At which uniaxial strain along z does the band gap of Ga2O3 (corundum) reach 2.73 eV, within 0.02 eV? I answer this question with calculations using LDA in the unnamed plane-wave code. Calculations are available only at the following settings: 0, +0.75, +1.5, +2.25 and +3 %.

The run at 0 %, with which I began, gives 3.04 eV. I began at one end of the range of settings, and the result there was too high. All remaining candidates lie on the opposite side, so the second run uses +1.5 %. It gives 2.89 eV.

A straight line through the last two runs reaches the target at about +3.10 %. The nearest available setting is +3 %, and there I obtain 2.72 eV. This lies within the tolerance of the target, so I end the search here, after three runs.